### Progress report: searching crystals of space group R-3m for a given bulk modulus

Among 13 crystals of space group R-3m, I am looking for one with a bulk modulus of 170 GPa, within 5 GPa. I calculate the bulk modulus one candidate at a time with MACE-MPA-0 in MACE.

Before choosing, I collected the mean nearest-neighbour distance of each candidate from earlier calculations, as shown in the following table.

| candidate | mean nearest-neighbour distance (Å) |
|---|---|
| Al3Co | 2.53 |
| Ca8ZnCdO10 | 2.38 |
| ZrVN2 | 2.15 |
| Mg6ZnSe7 | 2.73 |
| MnFeCo3Ni3 | 2.52 |
| MgZn3Sn2O8 | 2.03 |
| TaNbIn2Fe4 | 2.68 |
| Al2PN | 2.22 |
| Ga2TeS | 2.78 |
| SrPbSe2 | 3.14 |
| La4ZrHf3O14 | 2.17 |
| Na3LiNb4N8 | 2.22 |
| VCoN2 | 2.02 |

For crystals of space group R-3m, the bulk modulus is mostly lower where the mean nearest-neighbour distance is larger, according to earlier results. This guided my choice.

The first candidate is Ga2TeS, with a bulk modulus of 62 GPa. The value is below the target. I therefore chose ZrVN2, with its smaller mean nearest-neighbour distance of 2.15 Å, and got 223 GPa. From a linear estimate over the last two runs, the mean nearest-neighbour distance should be about 2.36 Å. The closest remaining candidate is Ca8ZnCdO10 at 2.38 Å, which gives 111 GPa. Since the result is too low, I moved to La4ZrHf3O14, whose mean nearest-neighbour distance is smaller at 2.17 Å. The result is 170 GPa. This crystal meets the target of 170 GPa, and I stopped the search here.